The question addressed here is which pressure gives HfSnO4 (R-3m) a lattice parameter c of 17.891 Å, with a tolerance of 0.030 Å. The answer is obtained from PBEsol calculations in VASP 6.6.1. The set of admissible settings is restricted to 0, 5, 10, 15 and 20 GPa.

Starting at 0 GPa, the value obtained is 18.107 Å. With the value too high, the relation that pressure usually shortens the lattice parameters determines the side on which to continue. The run at 10 GPa returns 17.811 Å.

Fitting a straight line to the two most recent runs gives an estimate of about 7.3 GPa. The nearest setting that can be used is 5 GPa, where the result is 17.948 Å. The target of 17.891 Å lies between the results for 5 GPa and 10 GPa, which are neighbouring settings, but neither result is within the tolerance. The closer of the two is 5 GPa, with 17.948 Å. Linear interpolation between the two results places the target at about 7.1 GPa.